Tuning the density of TiPdSn (half-Heusler) by share of Ti replaced by Zr

At which share of Ti replaced by Zr does TiPdSn (half-Heusler) have a density of 8.066 g/cm³? Tolerance 0.020 g/cm³. Runs use r2SCAN in GPAW 26.7.0. We can compute at 0, 25, 50, 75 and 100 % and at no other settings.

Run 1, at 0 %, gives 7.712 g/cm³.

The value from the first run was too low. That run was already at an end of the available settings. So the search moves to the one side left. Next is 25 %, with 7.825 g/cm³.

A line through the last two points hits the target near 78 %. Closest option is 75 %. Got 8.059 g/cm³.

This is within the tolerance of the target. The search ends.